## Picking a crystal by minimum direct gap among crystals of space group R3

We search 14 crystals of space group R3 for a minimum direct gap of 0.851 eV, within 0.100 eV, using WC calculations in SIESTA 5.4.2, one candidate after another. Known from earlier calculations, the formation energy of each candidate is given in the following table.

```json
[
  {"candidate": "ScAlGaInSe6", "formation energy (eV/atom)": -0.874},
  {"candidate": "HfZn2SnO6", "formation energy (eV/atom)": -2.159},
  {"candidate": "ScAlGaInO6", "formation energy (eV/atom)": -2.559},
  {"candidate": "ScGa2InO6", "formation energy (eV/atom)": -2.293},
  {"candidate": "TiZn2PbO6", "formation energy (eV/atom)": -1.915},
  {"candidate": "La5AlO9", "formation energy (eV/atom)": -3.429},
  {"candidate": "LiNb2HO6", "formation energy (eV/atom)": -2.326},
  {"candidate": "Sc2AlBiO6", "formation energy (eV/atom)": -2.949},
  {"candidate": "Lu2ScAlO6", "formation energy (eV/atom)": -3.577},
  {"candidate": "AlGa2InO6", "formation energy (eV/atom)": -2.129},
  {"candidate": "HfZn2SiO6", "formation energy (eV/atom)": -2.473},
  {"candidate": "ScGa2InSe6", "formation energy (eV/atom)": -0.765},
  {"candidate": "TiZn2GeO6", "formation energy (eV/atom)": -2.178},
  {"candidate": "ScGa2InS6", "formation energy (eV/atom)": -0.959}
]
```

In earlier results for crystals of space group R3, crystals with a higher formation energy mostly show a smaller minimum direct gap. That is the rule used here to select candidates.

As a first candidate, Sc2AlBiO6 gives 2.471 eV. The result is too high, so the search moves to a higher formation energy. For AlGa2InO6, with -2.129 eV/atom, the value is 2.548 eV. For AlGa2InO6, the value moved the wrong way. The formation energy alone does not decide the outcome, so we keep going. With the value above the target, ScGa2InSe6 is chosen for its higher formation energy of -0.765 eV/atom. It yields 0.525 eV. The last two results, joined by a straight line, point to a formation energy of about -0.985 eV/atom. Of those left, ScGa2InS6 with -0.959 eV/atom is nearest. It yields 1.288 eV. Drawing a straight line through the last two results gives a formation energy of about -0.848 eV/atom. The closest remaining candidate is ScAlGaInSe6, at -0.874 eV/atom, which gives 0.846 eV. Here the search ends, since this is the crystal we wanted.